**Which of the crystals that contain potassium had the density we wanted**

We had 11 crystals that contain potassium and wanted one with a density of 5.856 g/cm³, give or take 0.100 g/cm³. Each candidate took its own PBEsol calculation in SIESTA, one after the other. We already had the mean atomic mass for each candidate, as the table below shows.

```
candidate                 mean atomic mass (u)
K2IBrO6 (Cm)                              38.1
K2PtBr6 (Fm-3m)                           83.6
KSbF6 (Fm-3m)                             34.4
K2PdCl4 (P4/mmm)                          46.6
K2PtF4 (I4/mmm)                           49.9
KBr (CsCl type)                           59.5
K2AgSbBr6 (Fm-3m)                         78.7
K4Sb3 (Cmcm)                              74.5
KTaO2 (P6_3/mmc)                          63.0
KSrH3 (cubic perovskite)                  25.9
K3Bi2SbO9 (P4/mmm)                        53.4
```

For crystals that contain potassium, earlier results suggested that when the mean atomic mass was higher, the density was mostly higher too. That steered the choice.

The search began with K2PtF4, at 4.661 g/cm³. To bring the value up, the next pick had a higher mean atomic mass. It was KTaO2, whose mean atomic mass was 63.0 u, and the result was 8.461 g/cm³. The linear estimate from the last two results gave a mean atomic mass of about 54.0 u for the target. Nearest among the rest was K3Bi2SbO9, at 53.4 u, with a result of 5.924 g/cm³. K3Bi2SbO9 met the target with 5.924 g/cm³, after three runs.